Calculations with PBEsol in VASP were run to find the biaxial strain in the (0001) plane that brings the minimum direct gap of Ba2LaTaO6 (R-3) to 3.711 eV, within 0.020 eV. Calculations can only be run at 0, +1, +2 and +3 %.

Starting at +2 %, the calculation yields 3.573 eV. Too low so far. A single run cannot show the direction, so the next run is at +3 %, which gives 3.428 eV.

From a linear estimate through the last two runs, the target lies at about +1.0 %. The closest setting, +1 %, gives 3.715 eV. With this, the search is complete after three runs.